For ZnCdTe2 (P-4m2), the pressure was varied to bring the lattice parameter c to 6.255 Å, within 0.007 Å. Each run was a PBEsol calculation in SIESTA. We were able to run the calculations at 0, 1.5, 3 and 4.5 GPa and at no other settings.

A first run was made at 0 GPa. It gave 6.369 Å. At this point the value was too high. From physics, pressure usually shortens the lattice parameters. Following this, 3 GPa was run next and gave 6.260 Å. This result was close enough to the target of 6.255 Å, and the search was stopped after two runs.